# Searching point defects in crystals that contain oxygen for a target defect formation energy

Among 8 point defects in crystals that contain oxygen, which one has a defect formation energy of 4.32 eV, within 0.20 eV? We calculate the defect formation energy one candidate at a time with SevenNet-l3i5 in SevenNet. Earlier calculations provide the outward shift of the neighbours for all of the candidates, collected in this table:

| candidate | crystal structure | defect | mean outward shift of neighbours (Å) |
|---|---|---|---|
| Y2TaNbO8 | P2 | O vacancy (site 3 of 4), cell of 23 atoms | 0.152 |
| AlGa3O6 | Cm | Ga vacancy (site 1 of 3), cell of 29 atoms | 0.198 |
| Ta2O5 | Cmmm | O vacancy (site 1 of 3), cell of 27 atoms | 0.066 |
| NaGaO2 | R-3m | O vacancy, cell of 27 atoms | -0.051 |
| Mg2ZnO3 | Immm | Zn vacancy, cell of 29 atoms | 0.110 |
| Mg3Zn2CdO6 | P3m1 | Mg vacancy (site 2 of 3), cell of 35 atoms | 0.295 |
| Mg2ZnCdO4 | Pm | Mg vacancy (site 2 of 2), cell of 31 atoms | 0.268 |
| CaPd3O4 | Pm-3n | Ca vacancy, cell of 31 atoms | 0.114 |

Among earlier results for point defects in crystals that contain oxygen, those with a larger outward shift of the neighbours mostly have a higher defect formation energy, so that is what guides the choice here.

Our first pick is the Mg vacancy in Mg3Zn2CdO6. It comes out at 8.03 eV.

The result is too high, so a crystal with a smaller outward shift of the neighbours comes next: the Ca vacancy in CaPd3O4, with an outward shift of the neighbours of 0.114 Å. It gives 6.16 eV.

We're above the target, so we pick the O vacancy in Ta2O5, whose outward shift of the neighbours of 0.066 Å is smaller. That gives 1.38 eV.

A straight line through the last two results puts the target at an outward shift of the neighbours of about 0.096 Å. Among the candidates left, the Zn vacancy in Mg2ZnO3 comes nearest with 0.110 Å, and it gives 4.27 eV.

So the search stops here, since this crystal is the one we were after, found after four runs.